Searching crystals that contain gallium for a given formation energy

Which of 10 crystals that contain gallium has a formation energy of -0.8567 eV/atom, within 0.0300 eV/atom? The formation energy was calculated for one candidate at a time with PET-MAD-S 1.6 in UPET 0.3.1.

The following table lists the volume per atom of each candidate, taken from earlier calculations.

| candidate | volume per atom (Å³) |
|---|---|
| Sc5GaN6 (P2/m) | 11.002 |
| YGa5N6 (P3m1) | 12.412 |
| GaIn6Te6Se (R3m) | 29.017 |
| GaGeSbS4 (I-4m2) | 21.308 |
| Ga2InAsP2 (P3m1) | 22.851 |
| AlGa3BiSb3 (Pmm2) | 29.799 |
| Ga6SbAs3PN (Cm) | 21.026 |
| Nb3Ga (Pm-3n) | 17.386 |
| Ti2GaC (R-3m) | 13.629 |
| GaAgSn (R3m) | 21.004 |

In earlier results for crystals that contain gallium, crystals with a larger volume per atom have mostly shown a higher formation energy. This observation is used to choose among the candidates.

1. For GaIn6Te6Se, the first candidate, the calculated formation energy is -0.3947 eV/atom.
2. To lower the result, a candidate with a smaller volume per atom is needed. Ga2InAsP2, at 22.851 Å³, gives -0.4016 eV/atom.
3. The value lies above the target. Nb3Ga, whose volume per atom is smaller at 17.386 Å³, is therefore calculated next and gives -0.2478 eV/atom.
4. The result for Nb3Ga does not follow the expected trend and moves away from the target. The volume per atom is therefore only a partial guide, and further candidates are considered. The next candidate is Sc5GaN6, selected for its smaller volume per atom of 11.002 Å³, since the previous value was too high. Its result is -1.8707 eV/atom.
5. The last two results define a straight line. It reaches the target at a volume per atom of about 14.991 Å³. Among those left, Ti2GaC is closest, at 13.629 Å³, and gives -0.8746 eV/atom.

The result falls within the tolerance, so this crystal is the one that was looked for, and the search ends after five runs.